The target is a lattice parameter a of 9.41 Å for Co2CuS4 (spinel), within 0.01 Å. To find the pressure that gives it, runs with CHGNet 0.3.0 in the chgnet package were made. At present, runs can be set up at 0, 2.5, 5 and 10 GPa only.

At 5 GPa, the first run gives 9.35 Å. So far the value is too low. Since pressure usually shortens the lattice parameters, the next setting lies on the side that corrects this, and 0 GPa gives 9.49 Å. A straight line through the last two runs reaches the target at about 2.9 GPa. The nearest available setting is 2.5 GPa, which gives 9.41 Å. The target of 9.41 Å is met within the tolerance, and no further runs are needed.